Among 12 crystals of space group C2/m, I looked for one with a mean nearest-neighbour distance of 2.575 Å, within 0.030 Å, calculating one at a time with MACE-MPA-0 in MACE. For guidance I had the mean atomic mass of all candidates already, as in this table.

```
candidate   mean atomic mass (u)
AlInS3                        48
NiCu3                         62
NaMnO2                        27
YTaO4                         56
YScIn2N4                      52
Ga4GeO8                       37
Mg5CuO6                       23
TaWC                         126
Li2Mn2CoO8                    24
Pb8TeSe7                     146
Ca2HfRuO6                     46
CoPt                         127
```

Earlier results for crystals of space group C2/m show that those with a higher mean atomic mass mostly have a larger mean nearest-neighbour distance as well, so I used that to guide the choice.

I started with NiCu3, which gave 2.535 Å. The value was below the target. Going to a higher mean atomic mass meant TaWC, at 126 u, which gave 2.143 Å. Against the rule of thumb, TaWC took the result further from the target, which shows that the mean atomic mass isn't all that matters. With the result too low, Pb8TeSe7 came next because of its higher mean atomic mass (146 u). It gave 3.120 Å. A linear estimate from the last two results gives a mean atomic mass of about 135 u. The nearest candidate still left was CoPt (127 u), which gave 2.577 Å. That puts it within the tolerance, so I stopped the search with this crystal.